**Selecting among films that contain carbon by ionisation energy**

We search 15 films that contain carbon for one with an ionisation energy of 5.51 eV. A deviation of up to 0.10 eV is accepted. Each candidate is calculated in turn with HSE06@PBE in GPAW. All structures had already been relaxed with PBEsol. This is a different method from the one used for the values. The band gap of every candidate is known from earlier calculations. It is shown below.

| candidate | crystal structure | film | band gap (eV) |
|---|---|---|---|
| LiHC2O2(010) | P-1 | 9.4 Å | 4.467 |
| Li4PC2N3(110) | Amm2 | 8.0 Å | 3.958 |
| BaP2C(10-10) | R-3m | 9.0 Å | 1.405 |
| Si2CN4(100) | Aea2 | 5.5 Å | 4.985 |
| Rb4PdPtC4(010) | C2/m | 8.0 Å | 1.617 |
| SiC(110) | zinc blende | 12.3 Å, H-capped | 2.745 |
| GeC(10-10) | wurtzite | 8.4 Å, H-capped | 3.643 |
| K4TeC4S3N4(010) | – | 13 Å, Te at the surface | 4.625 |
| Ge2SnC3(010) | Imm2 | 5.0 Å, H-capped | 3.469 |
| Si3GeC2(100) | C2 | 14.9 Å | 0.748 |
| Ag2CO3(001) | P2_1/m | 14.8 Å | 2.183 |
| NaC(110) | I4_1/acd | 11.9 Å | 4.417 |
| RbSrCO3F(11-20) | – | 8 Å, O at the surface | 5.230 |
| SnC(11-20) | wurtzite | 8.9 Å, H-capped | 3.038 |
| BC2N(110) | P222_1 | 7.7 Å | 1.283 |

Earlier results for films that contain carbon show a pattern. Those with a larger band gap mostly have a higher ionisation energy. This guides our choice among them. The first crystal tried is Si2CN4(100). The result is 7.31 eV. The value lies above the target. So the next candidate should have a smaller band gap. We take SiC(110), whose band gap is 2.745 eV. The result is 5.68 eV. A linear estimate from the last two results points to a band gap of about 2.511 eV. The closest remaining candidate is Ag2CO3(001), with 2.183 eV. Its result is 7.31 eV. Ag2CO3(001) did not bring the value closer to the target. The rule of thumb fails in this case. So the band gap does not settle everything. We go on with the search. Since the result is too high, the next candidate has a smaller band gap. It is Si3GeC2(100), whose band gap is 0.748 eV. The calculation gives 5.48 eV. The result lies within the tolerance. So this is the crystal sought.